This part searches for a value of the pressure that brings the lattice parameter c of Au2Bi (P6_3/mmc) to 5.750 Å. Results within 0.001 Å count as a match. The method is r2SCAN, and the program is VASP. The calculations can only be done at 0, 0.5, 1 and 1.5 GPa.

The first run, at 0 GPa, gives 5.756 Å. So far the result is too high. Since pressure usually shortens the lattice parameters, the next setting should be 0.5 GPa. The run with 0.5 GPa gives 5.750 Å. The target of 5.750 Å is met within the tolerance. The search took two runs.